Finding the pressure that gives AlGaCu6 (Pmm2) a chosen lattice parameter c

Using VASP with PBEsol, runs at several values of the pressure are made until the lattice parameter c of AlGaCu6 (Pmm2) is within 0.006 Å of 4.333 Å. Runs are available only at the following settings: 0, 5, 10 and 15 GPa.

A first run at 0 GPa yields 4.457 Å.

The value so far is too high. Since pressure usually shortens the lattice parameters, the next setting to try is 5 GPa, and it gives 4.410 Å.

From a straight line through the two latest results, the target should be reached at roughly 13.2 GPa. At 15 GPa, the nearest setting available, the result is 4.335 Å.

This meets the target: 15 GPa, with 4.335 Å.

For reference, here are all the runs described above, in the order they were carried out.

| pressure (GPa) | c (Å) |
|---|---|
| 0 | 4.457 |
| 5 | 4.410 |
| 15 | 4.335 |